# Finding a crystal with a given formation energy among crystals of 5 elements

In this example we search among 11 crystals of 5 elements. The goal is a formation energy of -2.9432 eV/atom, within 0.1000 eV/atom. We run PBEsol calculations in VASP, one candidate after another. We already know the volume per atom for every candidate from earlier calculations. Here they are.

| candidate | structure | volume per atom (Å³) |
|---|---|---|
| Ba4Zr2HfTiO12 | I4/mmm | 14.002 |
| CdAg2HgAs2S6 | P1 | 21.447 |
| AlGa7Sb2As5P | Pm | 23.776 |
| BaSrCaWO6 | I-4 | 14.164 |
| SrZr2Nb2Pb2O12 | R-3m | 13.936 |
| Al3GaIn2As3P3 | Cm | 23.176 |
| Ca2Mg2As2IBr | Pmm2 | 33.863 |
| ZrHfTiSnO8 | C222 | 13.328 |
| KNa2Ti2AgO6 | C2 | 13.778 |
| Al5CoCuIrRu2 | Pm | 12.822 |
| Na4Ag3AuTe2Se2 | Fmm2 | 22.929 |

For crystals of 5 elements, a larger volume per atom mostly goes with a higher formation energy. Earlier results show this. It helps us pick the next candidate.

We start with Ba4Zr2HfTiO12. The calculation gives -3.3996 eV/atom. The result is below what we want. We turn to BaSrCaWO6, which has a larger volume per atom of 14.164 Å³. Its calculation gives -2.9057 eV/atom. This is the crystal we were looking for. The search stops here.